## Screening crystals that contain hafnium by effective hole mass

Among 10 crystals that contain hafnium, which one reaches an effective hole mass of 0.879 mₑ, to within 0.060 mₑ? Candidates are calculated one by one with LDA in SIESTA. All structures had first been relaxed using PBEsol.

For each candidate, the table below lists the minimum direct gap from earlier calculations.

| candidate | minimum direct gap (eV) |
|---|---|
| HfSnPb2O6 (P4mm) | 2.539 |
| Zr2HfSnS8 (I-4) | 0.959 |
| HfSiSn2O8 (Cmm2) | 1.817 |
| ZrHfO4 (Pmmm) | 3.442 |
| HfSnO3 (P4mm) | 2.018 |
| Hf2SiGeO8 (P-4m2) | 2.978 |
| Hf2Pb3S7 (I4/mmm) | 0.999 |
| Hf3SnO8 (Amm2) | 2.912 |
| HfSi2C3 (P3m1) | 0.965 |
| SrHfTiPbO6 (Pmmm) | 2.370 |

Earlier results for crystals that contain hafnium show that those with a larger minimum direct gap mostly have a larger effective hole mass. This guides the choice of the next candidate.

Zr2HfSnS8 is calculated first and gives 0.501 mₑ.

The value falls short, so I move to Hf2Pb3S7, where the minimum direct gap is larger (0.999 eV). It gives 0.863 mₑ.

The search is complete after two runs, since this crystal is the one that was looked for.